The search looks among 9 films with (010) faces that contain sulfur for one with an ionisation energy of 4.59 eV, to within 0.06 eV. Candidates are calculated one after the other with r2SCAN in the unnamed plane-wave code.

For each candidate, the mean nearest-neighbour distance is already known from earlier calculations:

```json
[
  {"candidate": "Ag2GeTeS2(010)", "crystal structure": "Imm2", "film": "17.8 Å", "mean nearest-neighbour distance (Å)": 2.376},
  {"candidate": "Pb3Se2S(010)", "crystal structure": "Immm", "film": "12.1 Å", "mean nearest-neighbour distance (Å)": 2.808},
  {"candidate": "Na2In3AgS6(010)", "crystal structure": "C2/m", "film": "11.3 Å", "mean nearest-neighbour distance (Å)": 2.540},
  {"candidate": "Cu2GeS3(010)", "crystal structure": "Imm2", "film": "5.5 Å", "mean nearest-neighbour distance (Å)": 2.200},
  {"candidate": "Li3AlGa2Se3S3(010)", "crystal structure": "Cm", "film": "11.0 Å", "mean nearest-neighbour distance (Å)": 2.373},
  {"candidate": "InBiS2(010)", "crystal structure": "P2_1/m", "film": "11.1 Å", "mean nearest-neighbour distance (Å)": 2.574},
  {"candidate": "Cd2HgSeS2(010)", "crystal structure": "Cm", "film": "8.3 Å", "mean nearest-neighbour distance (Å)": 2.508},
  {"candidate": "Ba2SrS3(010)", "crystal structure": "Immm", "film": "9.3 Å", "mean nearest-neighbour distance (Å)": 3.080},
  {"candidate": "Cd4PbS5(010)", "crystal structure": "C2/m", "film": "5.8 Å", "mean nearest-neighbour distance (Å)": 2.662}
]
```

For films with (010) faces that contain sulfur, earlier results suggest that the ionisation energy is mostly lower where the mean nearest-neighbour distance is larger. The choice of candidates follows this trend. Starting with Ba2SrS3(010), the ionisation energy comes out at 4.49 eV. Since the value is too low, the search turns to a smaller mean nearest-neighbour distance, choosing Pb3Se2S(010) (2.808 Å). It gives 4.63 eV. That matches the target of 4.59 eV, and the search stops with this crystal.